**Finding a crystal with a target maximum zone-centre phonon frequency without LO shift among crystals that contain phosphorus**

Here we search among 8 crystals that contain phosphorus for a crystal with a maximum zone-centre phonon frequency without LO shift of 348.9 cm⁻¹, give or take 10.0 cm⁻¹. Each candidate is calculated separately with PET-OMAD-S in UPET.

The bulk modulus of each candidate is already known from earlier calculations, and the table below lists it.

| candidate | structure | bulk modulus (GPa) |
|---|---|---|
| GaIn2P3 | I-4m2 | 69.0 |
| Al2AsP | P2_13 | 73.7 |
| Ga6PN5 | P31m | 155.5 |
| Sr2PI | R-3m | 29.2 |
| Al3In2Sb2P3 | Cm | 61.3 |
| AlB2SbP2 | P3m1 | 105.3 |
| TaNbP2 | Imm2 | 188.6 |
| Al2In3P5 | I-4m2 | 72.1 |

We can let earlier results guide the search. Among crystals that contain phosphorus, those with a higher bulk modulus have mostly also shown a higher maximum zone-centre phonon frequency without LO shift.

A first calculation for Ga6PN5 gives 644.5 cm⁻¹.

Since the result is too high, the next candidate should have a lower bulk modulus. Al3In2Sb2P3, at 61.3 GPa, gives 409.6 cm⁻¹.

From a linear estimate based on the last two results, the target lies at a bulk modulus of about 37.0 GPa. Among those left, Sr2PI is nearest (29.2 GPa) and gives 216.8 cm⁻¹.

This is where the search finishes, and it finishes without finding the crystal we wanted. From what we have learned so far, and following the rule behind the search, its bulk modulus ought to fall between 29.2 GPa and 61.3 GPa. None of the remaining candidates has a bulk modulus in that interval, so no further runs are needed. For reference, the best result came from Al3In2Sb2P3, at 409.6 cm⁻¹.